## Finding the strain along [001] under uniaxial stress that gives Sr2TiNbO6 (P4/mmm) a chosen volume per atom

Our task is to find the strain along [001] under uniaxial stress for which the volume per atom of Sr2TiNbO6 (P4/mmm) comes to 12.48 Å³, allowing a deviation of 0.01 Å³. The calculations are done with PBEsol in the unnamed plane-wave code. Keep in mind that the search is limited to the settings -1.6, -0.8, 0, +0.8 and +1.6 %, because runs can only be carried out at these.

We begin at −1.6 % and obtain 12.30 Å³. The result so far is too low. Since stretching a crystal usually gives it more volume, the next setting should lie on the side that corrects this, so we ran 0 %, which gave 12.41 Å³. Drawing a straight line through the last two results, we expect the target near +1.02 %. We take the closest setting we can, +0.8 %, and get 12.48 Å³. That is close enough to the target of 12.48 Å³, and no further runs were needed. In total the search took three runs.

All runs mentioned so far appear below, listed in the order they were made.

| strain (%) | volume per atom (Å³) |
|---|---|
| −1.6 | 12.30 |
| 0 | 12.41 |
| 0.8 | 12.48 |